I search for the strain along [11-20] under uniaxial stress that brings the volume per atom of TiNiSi4 (R-3m) to 14.842 Å³ ± 0.007 Å³, calculating with MACE-MPA-0 in MACE. The settings I can compute are limited to -1, -0.5, 0, +0.5 and +1 %.

I start at 0 % and obtain 14.776 Å³.

Result so far: too low. It is known that stretching a crystal usually gives it more volume, which points to +1 %. That run gives 14.841 Å³. That is within the tolerance, so the search ends here.